**The in-plane stress of MgS (P6_3mc) as a function of biaxial strain in the (0001) plane**

We ask at which biaxial strain in the (0001) plane the in-plane stress of MgS (P6_3mc) reaches -1.3 GPa, within 0.2 GPa. LDA calculations in GPAW answer this. Calculations are available only at -2.4, -1.2, +1.2 and +2.4 %.

The search begins at -2.4 %, with a result of -2.5 GPa.

Because more stretching needs more tensile stress, a result that is too low points to +1.2 %. That setting gives 1.2 GPa.

A straight line through the last two points meets the target near -1.2 %. We take -1.2 %, the nearest setting, which gives -1.2 GPa.

The target is reached at -1.2 %, with -1.2 GPa. In total, we made three runs.